Here the question is at what strain along [110] under uniaxial stress the isotopically pure lattice thermal conductivity at 300 K of SiC (zinc blende) comes to 474 W/(m K) within 5 W/(m K), and it is answered by PBEsol calculations run in GPAW. Runs are restricted to -2.4, -1.2, 0, +1.2 and +2.4 %.

At −2.4 %, the initial value is 579 W/(m K). Here the opening run sat at a limit of the range and came out too high. The search therefore turns to the remaining side, where −1.2 % gives 557 W/(m K). The linear estimate based on the last two runs is about +3.3 %. Running at the nearest available setting, +2.4 %, yields 473 W/(m K). Since this is within the tolerance, no further runs are needed, and the search is complete after three runs.